# Finding the biaxial strain in the (0001) plane that gives Si3Ge4Sn2C (R3m) the wanted density

Target: a density of 4.82 g/cm³ for Si3Ge4Sn2C (R3m), within 0.01 g/cm³, to be reached by adjusting the biaxial strain in the (0001) plane. Runs use GFN1-xTB in tblite 0.8.0. Runs are possible only at -1.5, 0, +1.5 and +3 %.

Run one is at 0 % and gives 4.74 g/cm³. Next run: −1.5 %, chosen because the value is too low and stretching a crystal usually lowers its density. It gives 4.82 g/cm³. The search ends with this run, as the result lies within the tolerance.